This entry follows a search through 14 films that contain oxygen for a minimum direct gap of 1.6 eV, within 0.1 eV. Each candidate is calculated in turn with r2SCAN, using the unnamed code. From earlier calculations, the candidates have the following values of mean nearest-neighbour distance:

| candidate | crystal structure | film | mean nearest-neighbour distance (Å) |
|---|---|---|---|
| Nb2O5(010) | Pmmn | 12.9 Å | 1.858 |
| InGaZnO4(11-20) | R3m | 4.9 Å | 1.931 |
| Al2O3(11-20) | R3m | 7.5 Å | 1.787 |
| Sr3SiO(100) | Pnma | 3.5 Å | 2.575 |
| CO2(001) | P4_12_12 | 12.7 Å | 1.339 |
| Ba2ZrO4(100) | I4/mmm | 6.3 Å | 2.237 |
| BaSrCa2Sb2O(100) | I4mm | 4.8 Å | 2.712 |
| Ga2O3(001) | C2/m | 5.6 Å | 1.825 |
| CaSb2O6(11-20) | P-31m | 8.0 Å | 1.983 |
| NbAlO4(100) | P2_1 | 4.9 Å | 1.835 |
| CaZnO2(11-20) | R-3m | 4.8 Å | 2.115 |
| MgZn3O4(010) | Cm | 8.1 Å | 1.916 |
| ZnAlNO(100) | Pca2_1 | 13.7 Å | 1.836 |
| ZnGeO3(100) | Pnma | 10.1 Å | 1.872 |

For films that contain oxygen, earlier results point to a rule: a larger mean nearest-neighbour distance usually means a smaller minimum direct gap. That guides the choice of candidates.

1. Starting with ZnAlNO(100), we get 2.2 eV.
2. Too high. We move to a larger mean nearest-neighbour distance and try InGaZnO4(11-20) (1.931 Å), which gives 1.6 eV.

That fits, so the search stops with this crystal.